Here, 12 crystals of four elements are candidates for a density of 8.28 g/cm³, with a tolerance of 0.20 g/cm³. Their densities are calculated singly with PET-OMAD-S, run in UPET, until one fits.

Each candidate's mean atomic mass is known from the outset and appears in the table below.

| candidate | mean atomic mass (u) |
|---|---|
| LaYRu4Si4 (Cmmm) | 74.4 |
| MgZn2HgO4 (P3m1) | 52.5 |
| LiAgPtSn (F-43m) | 107.2 |
| LaTlAsCl (R3m) | 113.4 |
| AlGa4InP6 (Cm) | 50.5 |
| CdHgSeS (R3m) | 106.0 |
| Al2NiCuRu2 (P4mm) | 63.1 |
| CaMg2BiN (P4/mmm) | 62.3 |
| TiNb3Al2C2 (P-3m1) | 50.6 |
| AlB3As2N2 (P3m1) | 29.7 |
| Zr5Hf3C2N6 (Pm) | 68.7 |
| ZrSi3Ge2C2 (P3m1) | 43.1 |

The choice of candidates is guided by a trend seen in earlier results for crystals of four elements, in which a higher mean atomic mass is mostly accompanied by a higher density.

The search starts with Zr5Hf3C2N6, which gives 9.62 g/cm³.

The result exceeds the target, and the search turns to a lower mean atomic mass. The choice is TiNb3Al2C2, at 50.6 u, which yields 5.94 g/cm³.

A linear estimate from the last two results gives a mean atomic mass of about 62.1 u. CaMg2BiN is nearest among those left. Its mean atomic mass is 62.3 u, and it gives 5.47 g/cm³.

The outcome for CaMg2BiN runs against the rule of thumb and takes the value away from the target. Other factors besides the mean atomic mass must play a part, and the search continues. Since the value is too low, the next candidate should have a higher mean atomic mass. Al2NiCuRu2, with 63.1 u, gives 8.40 g/cm³.

The result identifies this crystal as the one sought, which concludes the search.